Calculations with PBEsol, performed in Quantum ESPRESSO, were used to establish at which share of Au replaced by Rh the volume per atom of Au (fcc) came to 14.433 Å³ within a tolerance of 0.200 Å³. The calculations were restricted to 0, 25, 50, 75 and 100 %, and no other settings were available.

At 25 %, the initial calculation yielded 16.060 Å³.

Being too high, the result called for a second run, since one run alone did not indicate the direction. At 75 %, the value was 14.365 Å³.

This met the target of 14.433 Å³ within the tolerance, and no further runs were made.